Target: a density of 3.162 g/cm³ for SiC (P6_3mc), within 0.010 g/cm³, set by biaxial strain in the (0001) plane. Runs use r2SCAN in VASP. Calculations are available only at -2, -1, 0, +1 and +2 %.

The search begins at -2 %, giving 3.345 g/cm³. The value so far is too high. Since stretching a crystal usually lowers its density, the next setting is -1 %, which gives 3.284 g/cm³. The last two runs, joined by a straight line, reach the target at about +1.0 %. The run at +1 %, the nearest setting, yields 3.166 g/cm³. The result is within the tolerance, so the search stops here, after three runs.